# Finding the pressure that gives HfSn3O8 (Cmmm) the wanted density

At which pressure does the density of HfSn3O8 (Cmmm) come to 8.577 g/cm³, within 0.008 g/cm³? We answer this with calculations using PBEsol in VASP 6.6.1. Calculations were possible only at 0, 1.5, 3 and 4.5 GPa.

Our first run is at 1.5 GPa, and it comes out at 8.474 g/cm³.

The value so far is too low. Since pressure raises the density, the next setting should lie on the side that corrects this, so we try 4.5 GPa, which gives 8.582 g/cm³.

With this result inside the tolerance, we can stop the search.

Between the runs, an interpolation gives about 4.36 GPa for exactly 8.577 g/cm³.